The task is to find which of 9 crystals that contain sulfur has a Debye temperature of 179.9 K, within 4.0 K. For this, the Debye temperature of one candidate after another is calculated with PET-OMAD-S, using UPET. Before the search is started, the known values of volume per atom for the candidates are listed, taken from earlier calculations.

```
candidate    structure  volume per atom (Å³)
SnPb6S7            R-3                 25.42
Ge3Te2S         I4/mmm                 23.59
KYS2              R-3m                 25.00
CdAg2SnTe3S         Cc                 30.33
Zn3CdSe3S          R3m                 22.89
SiGeSe2S2           C2                 24.34
LiInS2           I-42d                 22.40
Cd4Se3S          P-43m                 27.26
Zn5Hg3S8            Pm                 21.32
```

In earlier results for crystals that contain sulfur, crystals with a larger volume per atom mostly showed a lower Debye temperature. Candidates are therefore picked with this trend in mind.

The calculation is first made for KYS2, giving 339.7 K. The result lies above the target. For this reason CdAg2SnTe3S is taken next, as its volume per atom is larger (30.33 Å³). A value of 160.9 K is obtained. This result is too low, so a crystal with a smaller volume per atom is chosen next: Cd4Se3S, whose volume per atom is 27.26 Å³. It gives 181.8 K. With this crystal the target is reached, so no further candidates need to be calculated.